Searching crystals that contain silicon for a chosen band gap

Here we look for a crystal with a band gap of 0.58 eV, within 0.10 eV, among 10 crystals that contain silicon. One candidate at a time is calculated with LDA using GPAW. These calculations start from structures that had already been relaxed with r2SCAN. We already know the mean atomic mass of all candidates. It is listed below.

<table>
<tr><th>candidate</th><th>structure</th><th>mean atomic mass (u)</th></tr>
<tr><td>SiGe</td><td>P-3m1</td><td>50.36</td></tr>
<tr><td>ZrSiC2</td><td>R3m</td><td>35.83</td></tr>
<tr><td>VCoSi</td><td>half-Heusler</td><td>45.99</td></tr>
<tr><td>Si3Ge2Pb3C4</td><td>Cm</td><td>74.93</td></tr>
<tr><td>SiS2</td><td>rutile</td><td>30.74</td></tr>
<tr><td>CoNiSi4</td><td>R-3m</td><td>38.33</td></tr>
<tr><td>ZrSi2GeO8</td><td>P3m1</td><td>29.00</td></tr>
<tr><td>Pd8SiPb3</td><td>P-6m2</td><td>125.09</td></tr>
<tr><td>TiTa2MoSi4</td><td>Pmm2</td><td>77.26</td></tr>
<tr><td>Zr3SiO8</td><td>Amm2</td><td>35.81</td></tr>
</table>

Earlier results for crystals that contain silicon show that those with a higher mean atomic mass mostly have a smaller band gap. We can use this to guide the choice.

Starting with TiTa2MoSi4, the calculation yields 0.00 eV. This is too low, so a crystal with a lower mean atomic mass is taken next: Si3Ge2Pb3C4, with 74.93 u. It gives 0.00 eV. That falls short, so the next candidate is SiGe, with a lower mean atomic mass of 50.36 u. Its result is 0.36 eV. Next, we draw a straight line through the last two results. It meets the target near a mean atomic mass of 35.34 u, so we take Zr3SiO8, the closest remaining candidate at 35.81 u, and get 3.41 eV. A straight line through the last two results puts the target at a mean atomic mass of about 49.31 u. Among the crystals left, VCoSi comes nearest (45.99 u), and it gives 0.52 eV. Here we have found the crystal we wanted, after five runs.